The target is an electron affinity of 4.10 eV, within 0.05 eV, among 9 films that contain lead. The electron affinity is obtained for one candidate at a time from PBEsol calculations in GPAW. For each candidate, the band gap has been obtained in earlier calculations. These values are as follows.

```
candidate          crystal structure                     film  band gap (eV)
PbCO3(010)                      Pnma                    5.2 Å          3.799
SnPbSe2(11-20)                  R-3m                    8.5 Å          0.769
SnPb2Te2Se(10-10)              P-3m1                   11.5 Å          0.296
SrHf2PbO6(100)                 I-42m                    8.6 Å          2.888
Cd2PbS3(100)                    Imm2                    6.3 Å          1.527
PbCl2(110)                  fluorite                   12.2 Å          3.143
PbS(001)                   rock salt                    5.9 Å          1.524
Sn4Pb2Te3Se3(110)               P2/m                    7.6 Å          0.484
BaSnPbO4(001)                      –  13 Å, Pb at the surface          2.324
```

Among films that contain lead, a larger band gap has mostly gone with a smaller electron affinity in earlier results, and the search makes use of this. For PbCl2(110), the first candidate, the calculated electron affinity is 3.38 eV. This is too low, so a crystal with a smaller band gap is taken next: Cd2PbS3(100), whose band gap is 1.527 eV. It gives 3.62 eV. As the value falls short of the target, the next candidate is chosen with a smaller band gap. This is SnPb2Te2Se(10-10) (0.296 eV), which yields 4.12 eV. This crystal is therefore the one sought, and the search ends.